A search of crystals of two elements for a given volume per atom

Given 12 crystals of two elements, we look for one whose volume per atom equals 12.52 Å³ within 0.80 Å³, calculating candidates one by one with PBE in the unnamed code. The table lists the known mean atomic mass of every candidate.

| candidate | structure | mean atomic mass (u) |
|---|---|---|
| Pd4B | Im-3m | 87 |
| Ga2Sb | Cmcm | 87 |
| SnTe3 | P-62m | 125 |
| SiSn4 | F-43m | 101 |
| KTi2 | fluorite | 45 |
| Al5As | Pmm2 | 35 |
| GaAs3 | P4mm | 74 |
| BeS | NiAs type | 21 |
| Al5P2 | P6mm | 28 |
| RbIr | Fd-3m | 139 |
| ZnBr2 | fluorite | 75 |
| Ba2Re | P6_3/mmc | 154 |

The choice is guided by a trend seen in earlier results for crystals of two elements: a higher mean atomic mass mostly comes with a larger volume per atom.

The first run concerns Pd4B and gives 14.99 Å³. This result is too high. A crystal with a lower mean atomic mass is tried next. That is GaAs3, with a mean atomic mass of 74 u. It gives 20.54 Å³. This departs from the rule of thumb, since the result for GaAs3 moved away from the target. The mean atomic mass is not all that counts. The search continues. Since the value was above the target, Al5P2 was tried next, with a lower mean atomic mass of 28 u. The result was 16.71 Å³. The result exceeds the target. We therefore choose BeS, whose mean atomic mass is lower (21 u), and obtain 12.39 Å³. The result meets the target of 12.52 Å³, so this is the crystal that was looked for.